Goal: among 12 crystals of four elements, find one with a minimum direct gap of 1.31 eV (tolerance 0.10 eV). Each candidate is calculated separately in GPAW at the HSE06@PBE level. All calculations start from structures relaxed with PBE.

Candidates with their known mean atomic mass:

```json
[
  {"candidate": "Ag2PdP2O7", "structure": "C2/c", "mean atomic mass (u)": 41.34},
  {"candidate": "RbAgGeF6", "structure": "P3m1", "mean atomic mass (u)": 42.22},
  {"candidate": "KLi4Ag3S4", "structure": "P-43m", "mean atomic mass (u)": 43.23},
  {"candidate": "Al2SnPbO6", "structure": "Imm2", "mean atomic mass (u)": 47.59},
  {"candidate": "BaSrMg4As4", "structure": "P-3m1", "mean atomic mass (u)": 62.19},
  {"candidate": "LaAgSO", "structure": "P3m1", "mean atomic mass (u)": 73.71},
  {"candidate": "Ba2NbInO6", "structure": "Amm2", "mean atomic mass (u)": 57.84},
  {"candidate": "Li2BiAsF12", "structure": "P-1", "mean atomic mass (u)": 32.86},
  {"candidate": "Y2GaInO6", "structure": "P-6m2", "mean atomic mass (u)": 45.83},
  {"candidate": "Cd8Te3Se2S3", "structure": "Pm", "mean atomic mass (u)": 96.01},
  {"candidate": "NaLiTa2S6", "structure": "R3", "mean atomic mass (u)": 58.42},
  {"candidate": "Mg2GeSnN4", "structure": "Pc", "mean atomic mass (u)": 37.00}
]
```

Guide for the choice: in earlier results for crystals of four elements, a higher mean atomic mass mostly comes with a smaller minimum direct gap.

For BaSrMg4As4, taken first, the minimum direct gap is 2.09 eV. The result is above target. Next comes LaAgSO, whose mean atomic mass is higher at 73.71 u, and it gives 1.32 eV. This crystal fits the target, and the search ends after two runs.